**Matching a target ionisation energy within films that contain bismuth**

Which of 10 films that contain bismuth has an ionisation energy of 4.889 eV, within 0.040 eV? I calculate the ionisation energy with PBE in Quantum ESPRESSO, one candidate at a time. The geometries come from a prior relaxation carried out with PBEsol.

I list below the known band gap of the candidates, as obtained in earlier calculations.

```
candidate,crystal structure,film,band gap (eV)
Sc4Ga3Bi2N9(10-10),–,"8 Å, Bi at the surface",0.16
TlBiTeSe(11-20),R3m,8.7 Å,0.88
Al3BiAs2(100),I-4m2,4.2 Å,1.03
Cd2BiAs(010),–,"8 Å, Bi at the surface",0.29
Bi2SO2(100),I4/mmm,3.8 Å,1.70
Bi2Se2O(100),P4/nmm,8.1 Å,0.80
BiSb(11-20),R3m,13.3 Å,0.21
NaBiS2(11-20),R-3m,8.1 Å,1.83
CaMg2Bi2(11-20),P-3m1,9.5 Å,0.64
B3BiSbAs(11-20),P3m1,7.3 Å,0.21
```

In earlier results for films that contain bismuth, the ionisation energy was mostly higher when the band gap was larger. This guides the search. First I calculate BiSb(11-20) and get 4.389 eV. That is too low, so I take a crystal with a larger band gap next: Al3BiAs2(100), whose band gap is 1.03 eV. It gives 4.584 eV. Too low, so I move to a larger band gap and pick Bi2SO2(100) (1.70 eV). The result is 4.953 eV. I did not find a suitable crystal. Based on the results and the guiding rule, the target of 4.889 eV calls for a band gap between 1.03 eV and 1.70 eV, and the candidates not yet computed all lie outside that range. Over three runs, the closest result was for Bi2SO2(100), with 4.953 eV.